### Search over pressure for a target lattice parameter c in SrAl2Si2 (P-3m1)

At which pressure does the lattice parameter c of SrAl2Si2 (P-3m1) reach 7.385 Å, within 0.010 Å? Calculations with r2SCAN in GPAW 26.7.0 answer this. At settings other than 0, 1.5, 3 and 6 GPa, no runs can be done.

At 0 GPa, the first run gives 7.452 Å. So far the result is too high. Because pressure usually shortens the lattice parameters, the search turns to 3 GPa. The run there gives 7.323 Å. Drawing a straight line through the last two points puts the target near 1.6 GPa, so 1.5 GPa comes next and gives 7.385 Å. This falls within the tolerance, so the search for 7.385 Å ends with three runs.